Which strain along [11-20] under uniaxial stress gives AlN (wurtzite) a minimum direct gap of 4.01 eV, within 0.01 eV? Runs with PBE in FLEUR settle it. Before the property calculations, each structure was relaxed with PBEsol. Calculations are limited to the settings 0, +0.8, +1.6 and +2.4 %.

We start at 0 % and obtain 4.18 eV. The first run used an end setting of the range and its result was too high, so only settings on one side remain. The next is +1.6 %, which gives 4.07 eV. A linear estimate based on the last two runs gives about +2.47 %. The closest setting available is +2.4 %, with 4.01 eV. The result is close enough to 4.01 eV, and the search ends here.